We want the pressure that brings the lattice parameter c of GaAlN2 (P3m1) to 5.0679 Å, with a tolerance of 0.0050 Å. To find it, we run calculations with PET-OMAD-S in UPET at several settings. Keep in mind that results can be obtained for 0, 3, 6, 9 and 12 GPa only, so those are the settings we can check.

Our first try is at 0 GPa, and it comes out at 5.0959 Å. So far the result is too high. Here it helps that pressure usually shortens the lattice parameters. Following that, we move to 6 GPa, which gives 5.0435 Å. Using a linear estimate through the last two points gives about 3.2 GPa. The nearest setting is 3 GPa, and there the value is 5.0689 Å. The result falls within the tolerance, so the search is finished after three runs.